# Finding a wanted band gap among crystals of space group R3m

The task is to identify, from 14 crystals of space group R3m, a crystal whose band gap equals 1.27 eV within 0.10 eV. I proceed candidate by candidate, calculating the band gap with BLYP in VASP 6.6.1. The atomic positions and cell shapes are those obtained by an earlier relaxation with PBEsol.

I list here the mean atomic mass of the candidates, a quantity already available for all of them.

| candidate | mean atomic mass (u) |
|---|---|
| ZrSi2N4 | 29.06 |
| YZnGaO4 | 41.14 |
| TlBAsP | 80.27 |
| ZnSnSbAs | 95.19 |
| Ga5AsP4 | 54.74 |
| In5AsP4 | 77.29 |
| Ag4Sb4Se7S | 93.96 |
| ScBAsP | 40.42 |
| NaAg3Sb4Se7S | 88.66 |
| AlInCdO4 | 45.46 |
| KNbO3 | 36.00 |
| Al5AsP4 | 33.37 |
| GeS | 52.34 |
| Al2GaIn2P5 | 50.82 |

Earlier results for crystals of space group R3m show that those with a higher mean atomic mass mostly have a smaller band gap. I use this to guide the choice of the next candidate.

I began with Ag4Sb4Se7S, for which the band gap comes out as 0.00 eV. Since the value falls short of the target, the next candidate should have a lower mean atomic mass. I chose Ga5AsP4 (54.74 u) and obtained 1.29 eV. This crystal is the one sought, and two runs were enough to find it.